Biaxial strain in the (0001) plane as a control on the strain normal to the plane of ZnGeN2 (R-3m)

The aim here is to find the biaxial strain in the (0001) plane at which ZnGeN2 (R-3m) attains a strain normal to the plane of -0.485 %, to within 0.100 %. The strain normal to the plane is computed with PBEsol in VASP. No settings other than -2.4, -1.2, +1.2 and +2.4 % were considered in the runs.

At +2.4 %, the initial run returns -1.069 %.

The current value is too low, and the physics offers a clear guide here: a crystal that is stretched in a plane usually gets thinner across it. Following this, the search turns to -1.2 %, where the value is 0.539 %.

A straight line through the last two runs reaches the target at about +1.1 %. The nearest available setting is +1.2 %, which gives -0.535 %.

This meets the target of -0.485 % within the tolerance, which concludes the search after three runs.